Goal: a lattice parameter a of 7.5815 Å for Si3Ge3PbC (R3m), within 0.0090 Å, by adjusting the pressure. Calculations: PBE, Quantum ESPRESSO. The only settings available for runs are 0, 1.5, 3 and 6 GPa.

Starting at 0 GPa, I get 7.6720 Å. The result so far is too high. Since pressure usually shortens the lattice parameters, I moved to 3 GPa, which gives 7.5764 Å.

The target of 7.5815 Å is met within the tolerance, and the search stops. An interpolation between the runs puts exactly 7.5815 Å at about 2.84 GPa.